At which strain along [0001] under uniaxial stress does the transverse strain of TiS (WC type) reach 0.28 %, within 0.06 %? This section answers the question with PBEsol calculations in SIESTA 5.4.2. Keep in mind that the settings are fixed in advance. Only -2, -1, +1 and +2 % can be used.

A first calculation at +2 % yields -0.59 %.
We know that a crystal that is stretched in one direction usually shrinks across it. With the current value too low, this points to -1 % as the next setting, which gives 0.32 %.
That is close enough to 0.28 %, and no further runs are needed.
An interpolation between the runs places the exact value of 0.28 % near -0.87 %.